To locate the share of C replaced by N giving a volume per atom of 11.6 Å³ (within 0.1 Å³) for HfC (rock salt), a series of LDA calculations was run in VASP. The grid of settings comprised 0, 25, 50, 75 and 100 % only.

At 100 %, the initial calculation yielded 11.1 Å³. The starting run was made at the end of the available range, and its value was too low. Only settings on one side were left, and 75 % was tried next. It gave 11.3 Å³. Since the previous step was in the correct direction but too small, a run at 50 %, further along, was carried out. It yielded 11.6 Å³. This was within the tolerance, and the search ended.